### Target density of Zr3Ga2 (P4/mbm) reached through the biaxial strain in the (001) plane

For Zr3Ga2 (P4/mbm), the biaxial strain in the (001) plane giving a density of 7.08 g/cm³ (within 0.01 g/cm³) is determined by a series of PBEsol runs in VASP 6.6.1. No settings other than -1.5, -0.75, 0, +0.75 and +1.5 % were considered in the runs.

The first calculation, at −1.5 %, results in 7.19 g/cm³. So far the value is too high. 0 % is tried next, since stretching a crystal usually lowers its density. It gives 7.09 g/cm³. This is within the tolerance, and the search is ended.